Finding the share of Te replaced by Se at which WSnTe4 (Imma) reaches a chosen formation energy

The aim is a formation energy of -0.038 eV/atom for WSnTe4 (Imma), within 0.010 eV/atom, by changing the share of Te replaced by Se. Each setting was calculated with optB88-vdW, using CP2K. One thing to be aware of is that the setting cannot be varied freely. Runs are possible at 0, 25, 50, 75 and 100 % and at no other values.

Starting at 50 %, the value is -0.153 eV/atom. This is below the target. With only one point it is not clear in which direction to move, so I tried 0 % next, which gives -0.007 eV/atom. The results at 0 % and 50 % bracket the target. A run at 25 %, between them, gives -0.074 eV/atom. Between 0 % and 25 % there is no setting left to try, and neither result is within the tolerance of the target. The target, -0.038 eV/atom, lies between them. The nearest result is that of 0 %, -0.007 eV/atom, and a linear interpolation puts the crossing at about 12 %.